Matching a required ionisation energy within films with (010) faces

Which of 11 films with (010) faces has an ionisation energy of 7.77 eV, within 0.10 eV? Ionisation energy is calculated for one candidate at a time with HSE06@PBE in GPAW 26.7.0. All structures had been relaxed beforehand using PBEsol.

For each candidate, the band gap from earlier calculations is listed below.

| candidate | crystal structure | film | band gap (eV) |
|---|---|---|---|
| AlInAsP(010) | Cc | 4.1 Å | 2.6 |
| RuTe2(010) | Pnnm | 6.4 Å | 0.3 |
| Si2CN4(010) | P2_1/m | 6.9 Å | 2.2 |
| GeTe2O6(010) | P2_1/c | 13.8 Å | 4.0 |
| AlGa2In2P5(010) | Cm | 4.0 Å | 2.6 |
| Ge3TeSeS(010) | Cm | 7.9 Å | 1.2 |
| Nb2O5(010) | Pmmn | 12.9 Å | 3.1 |
| SrSO3(010) | P2_1/m | 13.1 Å | 5.4 |
| HfSiO4(010) | Cmmm | 9.8 Å | 3.0 |
| InBiS3(010) | P2_1/m | 7.7 Å | 2.5 |
| Al4Ga3In2N9(010) | – | 14 Å, In at the surface | 1.3 |

Among films with (010) faces, a larger band gap has mostly gone with a higher ionisation energy in earlier results, and the search uses this.

1. Si2CN4(010) is calculated first. Result: 6.06 eV.
2. This is too low, so a crystal with a larger band gap is next: GeTe2O6(010), with 4.0 eV. It gives 7.83 eV.

Search complete: this crystal meets 7.77 eV.